This section describes a search among 10 crystals of space group P4mm for a formation energy of −3.14 eV/atom (tolerance 0.10 eV/atom). Candidates were calculated sequentially with r2SCAN+rVV10 in the unnamed code. For reference, the values of volume per atom obtained in earlier calculations are summarised below for all candidates.

| candidate | volume per atom (Å³) |
|---|---|
| CdPbO2 | 17.534 |
| CdSnTe2 | 32.769 |
| CaSnO2 | 17.233 |
| SrTiO3 | 11.848 |
| GeSnSe2 | 26.006 |
| CdSnS2 | 24.448 |
| CdSnSe2 | 27.213 |
| Sr2GeSnF8 | 14.733 |
| Sr2ZrSnO6 | 13.728 |
| MgZnSn2O4 | 14.418 |

Previous results for crystals of space group P4mm show a general tendency for the formation energy to be higher when the volume per atom is larger, and candidates were chosen with this in mind.

1. We began with CdSnS2, obtaining a formation energy of −0.41 eV/atom.
2. This is too high, so a crystal with a smaller volume per atom was chosen next: SrTiO3, with a volume per atom of 11.848 Å³. It gives −3.53 eV/atom.
3. A straight line through the last two results puts the target at a volume per atom of about 13.423 Å³. Of the remaining candidates, Sr2ZrSnO6 comes closest (13.728 Å³), and it gives −3.08 eV/atom.

This crystal meets the requirement, and no further candidates were examined.